The aim here is to find the strain along [1-100] under uniaxial stress at which ReW2MoSe8 (P3m1) has a transverse strain of 0.38 %, give or take 0.04 %. Each run uses PBE+D3(BJ) in GPAW. Runs can be done only at -2, -1, +1 and +2 %, and at no other settings.

Run one is at +2 % and comes out at −0.36 %.

The value so far is too low. Since a crystal that is stretched in one direction usually shrinks across it, the next run uses −1 %, which gives 0.18 %.

By a linear estimate from the last two points, the target sits at about −2.1 %. The run at −2 %, the closest available, gives 0.36 %.

That falls within tolerance, which finishes the search in three runs.